Using PET-MAD-S 1.6+D3(BJ) in UPET 0.3.1, we calculate the substitution energy of 8 point defects in crystals that contain copper one by one until one comes within 0.09 eV of 1.49 eV. From previous calculations, we already know the distance to the site's neighbours of every candidate. They are listed below.

```
candidate	crystal structure	defect	mean distance to neighbours (Å)
GaInCu2Se4	I-4	Cd-doped, cell of 32 atoms	2.6006
InCuTe2	I-42d	Ag-doped, cell of 32 atoms	2.7450
GaCuTe2	I-42d	Ge-doped, cell of 32 atoms	2.6850
CdCu2SnSe4	I-42m	As-doped, cell of 32 atoms	2.4496
Cu3PSe4	I-42m	Ge-doped, cell of 32 atoms	2.3728
CuAuO	Cmme	Zn-doped, cell of 24 atoms	1.8700
Cu2ZnSnS4	I-4	Pb-doped, cell of 32 atoms	2.7442
GaCuSe2	I-42d	Zn-doped, cell of 40 atoms	2.4504
```

Among point defects in crystals that contain copper, a larger distance to the site's neighbours has mostly gone together with a higher substitution energy in earlier results, which helps guide the choice here.

1. The first candidate, Zn-doped GaCuSe2, gives -0.49 eV.
2. Since that falls short, we go for a larger distance to the site's neighbours. Pb-doped Cu2ZnSnS4, with a distance to the site's neighbours of 2.7442 Å, gives 1.44 eV.

This is close enough to the target of 1.49 eV, so the search ends with this crystal after two runs.